Crystals of space group R-3m that contain tantalum selected by their minimum optical phonon frequency

The aim is to find, among 10 crystals of space group R-3m that contain tantalum, a crystal with a minimum optical phonon frequency of 61 cm⁻¹, allowing 3 cm⁻¹. Calculations with EAM in LAMMPS 22 Jul 2025 are done for one candidate after another.

Earlier calculations give the bulk modulus of each candidate, as listed in the following table.

```json
[
  {"candidate": "TaW6Mo", "bulk modulus (GPa)": 286.97},
  {"candidate": "Ta7Ni6", "bulk modulus (GPa)": 149.51},
  {"candidate": "ZrTaW2Mo4", "bulk modulus (GPa)": 241.76},
  {"candidate": "Ta6Co7", "bulk modulus (GPa)": 170.14},
  {"candidate": "ZrTa", "bulk modulus (GPa)": 110.80},
  {"candidate": "Ta7Cu6", "bulk modulus (GPa)": 132.96},
  {"candidate": "Ta2Mo3", "bulk modulus (GPa)": 231.02},
  {"candidate": "TaW3", "bulk modulus (GPa)": 279.52},
  {"candidate": "TiTaW2Mo4", "bulk modulus (GPa)": 247.01},
  {"candidate": "Zr2Ta3", "bulk modulus (GPa)": 155.70}
]
```

Earlier results for crystals of space group R-3m that contain tantalum show that those with a higher bulk modulus mostly have a higher minimum optical phonon frequency. This trend guides the choice among the candidates. The first candidate is ZrTaW2Mo4, and its minimum optical phonon frequency comes out as 111 cm⁻¹. As the value is too high, the next candidate should have a lower bulk modulus. For Zr2Ta3, with 155.70 GPa, the calculation gives 105 cm⁻¹. This is too high, so a crystal with a lower bulk modulus is chosen next: ZrTa, with a bulk modulus of 110.80 GPa. It gives 62 cm⁻¹. That crystal meets the target within the tolerance, so the search concludes here, having taken three runs.